# BaSrTi2O6 (Amm2): setting the strain normal to the plane by varying the biaxial strain in the (001) plane

The question is at which biaxial strain in the (001) plane the strain normal to the plane of BaSrTi2O6 (Amm2) reaches 11.458 %, within 0.700 %. This is answered by calculations with PBE in VASP 6.6.1. Calculations can be carried out at -3, -1.5, +1.5 and +3 % only.

The first run, at +1.5 %, gives -2.318 %. The value so far is too low. Since a crystal that is stretched in a plane usually gets thinner across it, the next run uses -3 %, which gives 11.026 %. This falls within the tolerance, so the search is complete after two runs.